One by one, 9 crystals of space group Fm-3m that contain fluorine can be calculated with LDA in VASP. The question is which of them has a mean nearest-neighbour distance of 2.2368 Å, within 0.0100 Å.

The following table lists the known mean atomic mass of each candidate.

| candidate | mean atomic mass (u) |
|---|---|
| Cs2NaYF6 | 49.2 |
| HfCoF6 | 43.9 |
| Cs2TlBiF6 | 79.3 |
| Cs2LiYF6 | 47.6 |
| Cs2KYF6 | 50.8 |
| Cs2RbBiF6 | 67.4 |
| CsInF3 | 60.9 |
| Cs2InBiF6 | 70.4 |
| Cs2RbYF6 | 55.4 |

Earlier results for crystals of space group Fm-3m that contain fluorine show that those with a higher mean atomic mass mostly have a larger mean nearest-neighbour distance. This guides the choice of the next candidate.

The first candidate is Cs2TlBiF6, with a mean nearest-neighbour distance of 2.4897 Å.

The value is above the target, so the next choice is CsInF3, with a lower mean atomic mass of 60.9 u, and it gives 2.3490 Å.

The last two results, taken along a straight line, suggest a mean atomic mass of about 46.2 u. Among the remaining candidates, Cs2LiYF6 with 47.6 u lies closest. Its result is 2.3009 Å.

That is too high, so the next candidate should have a lower mean atomic mass: HfCoF6, at 43.9 u. It gives 1.9661 Å.

Across four runs, the results and the guiding rule narrowed the likely mean atomic mass of the wanted crystal to between 43.9 u and 47.6 u. Yet the list of untried candidates holds none in that range. The search therefore closes with Cs2LiYF6 as the closest result, at 2.3009 Å.